Target: a uniaxial stress of −2.26 GPa for Pt4Si3Ge (Pm), within 0.40 GPa. Setting: strain along [100] under uniaxial stress. Method: PBE in CP2K. For this, the options are -2.4, -1.2, +1.2 and +2.4 %, with nothing outside that list.

First up is +1.2 %, giving 1.80 GPa. The value so far is too high. Since more stretching needs more tensile stress, the next run uses −1.2 %, which gives −2.06 GPa. That is within tolerance of the target, so the search stops here after two runs.